## Finding the pressure that gives RbCl (rock salt) a chosen longitudinal speed of sound

PBEsol calculations in Quantum ESPRESSO 7.5 are used to find the pressure at which the longitudinal speed of sound of RbCl (rock salt) equals 3.23 km/s to within 0.02 km/s. Runs are available at 0, 0.5, 1 and 2 GPa and at no other settings.

We begin at 0 GPa and obtain 3.11 km/s. With the starting setting at the edge of what is available and its result below the target, the search can only proceed in one direction. It moves to 1 GPa, where the calculation returns 3.34 km/s. Drawing a straight line through the last two points puts the target near 0.52 GPa. We run the closest available setting, 0.5 GPa, and obtain 3.23 km/s. The result is close enough to the target of 3.23 km/s, and no further runs are needed.